To find the pressure that brings the Fermi velocity of LiCd2Ge (F-43m) to 10.106 ×10⁵ m/s within 0.006 ×10⁵ m/s, runs with r2SCAN in GPAW are made at several settings. Runs could be performed at 0, 1.5, 3 and 4.5 GPa and at no other settings.

The search begins at 0 GPa, which gives 9.982 ×10⁵ m/s. With the first run placed at the extreme end of the range and its result too low, the search could only move in one direction. 1.5 GPa was therefore tried next, giving 10.045 ×10⁵ m/s. On a straight line through the two latest results, the target falls at about 3.0 GPa, and the run at 3 GPa, the nearest available setting, gives 10.086 ×10⁵ m/s. Although the last step moved in the right direction, it fell short, and a run further on at 4.5 GPa gives 10.108 ×10⁵ m/s. Since this is within the tolerance of the target value, the search was complete after four runs. Between the runs, interpolation gives about 4.36 GPa as the point where 10.106 ×10⁵ m/s is reached exactly.